To find, among 10 crystals of space group P4/mmm that contain nickel, the one with a volume per atom of 12.6 Å³, within 0.2 Å³, I calculated the candidates one by one using PBEsol in the unnamed plane-wave code. Below is a table of the candidates with their mean atomic mass, known in advance.

| candidate | mean atomic mass (u) |
|---|---|
| MnAl2Ni | 42 |
| CoNiCu4Ag2 | 73 |
| Mn2ZnNi3 | 59 |
| NiAgRu2 | 92 |
| NiAg2Au4Pt | 157 |
| Zn3Ni | 64 |
| Mn2Ni5Pt | 75 |
| Ti4NiCu5 | 57 |
| NiW | 121 |
| In4NiCu | 97 |

Since earlier results for crystals of space group P4/mmm that contain nickel show that a higher mean atomic mass mostly comes with a larger volume per atom, I let this guide the choice. To begin with I took Mn2ZnNi3, which gave 11.7 Å³. That is too low, so next I took a crystal with a higher mean atomic mass: CoNiCu4Ag2, whose mean atomic mass is 73 u. It gave 12.5 Å³. That makes this crystal the one being looked for, and the search stops here.